Task: find which of 12 crystals of space group Pm-3m has a longitudinal speed of sound of 9.66 km/s, within 0.20 km/s. Longitudinal speed of sound is calculated one candidate at a time with r2SCAN in VASP.

The candidates and their volumes per atom, from earlier calculations:

```
candidate  volume per atom (Å³)
SrB6                       10.5
Pt4SeS3                    16.4
BaB6                       11.1
Sc3TlC                     18.8
Pb4Te3S                    32.9
Sc3InC                     18.8
K8SeS3                     34.8
Na3AgO                     19.2
Sc3AlO                     16.8
CaB6                       10.1
Ti3VN4                      9.4
Sn3PbSe4                   27.8
```

Among crystals of space group Pm-3m, a larger volume per atom has mostly gone with a lower longitudinal speed of sound in earlier results. The search uses this to choose candidates.

1. The first candidate is CaB6, with a longitudinal speed of sound of 10.62 km/s.
2. The value is too high. BaB6, whose volume per atom is larger at 11.1 Å³, gives 8.80 km/s.
3. To raise the value, SrB6 (volume per atom 10.5 Å³, so smaller) is tried: 9.53 km/s.

This is close enough to 9.66 km/s. The crystal sought has been found after three runs.